The task: find one of 12 crystals of space group P6_3/mmc whose maximum zone-centre phonon frequency without LO shift is 470 cm⁻¹, within 20 cm⁻¹. We calculate candidates one by one with PBEsol in GPAW.

We already know the bulk modulus of every candidate from earlier calculations. Here they are.

```
candidate,bulk modulus (GPa)
NaLiS,33.48
ScAl3C3,174.65
Ti2AlB,117.11
SiGe,81.86
NaLiS2,32.90
BaAgBi,40.74
Ta2Al3Pt,189.73
Na3Sb,20.67
BaLiBi,29.76
SiGe3C2,109.26
Ti3GaC2,175.23
Cs3AgO,8.07
```

We draw on earlier results for crystals of space group P6_3/mmc. In these, a higher bulk modulus mostly means a higher maximum zone-centre phonon frequency without LO shift. That steers the choice.

1. The search begins with BaLiBi, at a maximum zone-centre phonon frequency without LO shift of 322 cm⁻¹.
2. The result lies below the target. The next candidate needs a higher bulk modulus. We take SiGe (81.86 GPa) and get 472 cm⁻¹.

This is within the tolerance of the target, and the search stops after two runs.